# Screening crystals with the wurtzite structure for a wanted value of lattice parameter a

Problem: which of 11 crystals with the wurtzite structure has a lattice parameter a of 3.092 Å, within 0.060 Å? I calculate the lattice parameter a with revTPSS in VASP, one candidate at a time.

The table lists the mean atomic mass, which I already have for all candidates.

| candidate | mean atomic mass (u) |
|---|---|
| BeSe | 43.99 |
| CdTe | 120.00 |
| GaN | 41.87 |
| AlN | 20.49 |
| SnC | 65.36 |
| InN | 64.41 |
| SiC | 20.05 |
| BAs | 42.87 |
| CdS | 72.23 |
| InAs | 94.87 |
| InSb | 118.29 |

In earlier results for crystals with the wurtzite structure, the lattice parameter a is mostly larger when the mean atomic mass is higher. This tells me which candidate to try.

1. The first candidate is GaN. Its lattice parameter a is 3.197 Å.
2. To bring the value down I need a lower mean atomic mass, so I calculate AlN (20.49 u) and find 3.117 Å.

The result is within the tolerance, so this is the crystal I wanted.